**Finding the biaxial strain in the (0001) plane that gives Ta2C (CdI2 type) a desired volume per atom**

For Ta2C (CdI2 type), the biaxial strain in the (0001) plane is sought at which its volume per atom comes to 13.852 Å³, within 0.040 Å³, by means of PBE calculations performed with VASP. Calculations are available only at -2, -1, 0, +1 and +2 %, so the answer can be given only in terms of these settings.

The search begins at 0 %, where the calculation yields 13.976 Å³. It is established that stretching a crystal usually gives it more volume. As the value found up to this point is too high, the search continued at -2 %, where the calculation gave 13.579 Å³. Drawing a straight line through the two most recent runs places the target at roughly -0.6 %, so the next run is made at the nearest available setting, -1 %, and gives 13.776 Å³. At this point the search stops without success. The results for -1 % and 0 % enclose the target of 13.852 Å³, yet these neighbouring settings both miss the tolerance. Of the two, -1 % comes closest with 13.776 Å³, and a linear estimate between them puts the target at approximately -0.6 %.